**Biaxial strain in the (001) plane needed to reach a target basal-plane product of resistivity and mean free path in La (fcc)**

The task is to find the biaxial strain in the (001) plane at which La (fcc) has a basal-plane product of resistivity and mean free path of 7.341 ×10⁻¹⁶ Ω m², to within 0.020 ×10⁻¹⁶ Ω m². The calculations use PBE in SIESTA. All structures were first relaxed with PBEsol. Only then were the listed properties calculated, with a different method. Keep in mind that runs exist only for -2, -1, +1 and +2 %, so the answer must be one of these settings.

We begin at -2 %, where the calculation gives 6.857 ×10⁻¹⁶ Ω m². Run one used an extreme setting and fell short of the target. With only one direction left to try, +1 % came next and gave 7.162 ×10⁻¹⁶ Ω m². A linear estimate from the last two results puts the target near +2.8 %. We run the closest available setting, +2 %, and obtain 7.335 ×10⁻¹⁶ Ω m². The value is within the tolerance, which completes the search after three runs.